Finding a crystal with a given band gap among crystals of space group P-43m

Calculations with HSE06 in VASP were used to find, among 16 crystals of space group P-43m, one whose band gap is 3.71 eV, within 0.10 eV. One candidate was calculated at a time. Structural relaxation had been carried out beforehand with PBE.

The mean atomic mass is already known for every candidate and is listed below:

| candidate | mean atomic mass (u) |
|---|---|
| LiAg3Cl4 | 59.0 |
| In4SbAs3 | 100.7 |
| Si5Sn3 | 62.1 |
| In4Sb3As | 112.4 |
| ZrHf3O8 | 62.9 |
| In4AsN3 | 72.0 |
| MgZn3S4 | 43.6 |
| CdHg3Se4 | 128.8 |
| Lu3ScAu4Sn4 | 152.7 |
| AlB3Sb4 | 68.3 |
| ZnCd3O4 | 58.3 |
| NaLi3TiSe4 | 45.3 |
| Zn3CdO4 | 46.6 |
| GaIn3Bi4 | 156.3 |
| Y4P2S3 | 57.1 |
| SiC7 | 14.0 |

Among crystals of space group P-43m, earlier results indicate that the band gap is mostly smaller where the mean atomic mass is higher. This served as a guide in the search. The search was started with GaIn3Bi4, which gave 0.00 eV. To bring the result up, In4AsN3 was taken next, as its mean atomic mass of 72.0 u is lower. It gave 0.00 eV. Too low a result was obtained, and the next candidate, SiC7, was picked for its lower mean atomic mass of 14.0 u. Its result is 3.75 eV. This crystal is therefore the one that was looked for, and the search was ended there.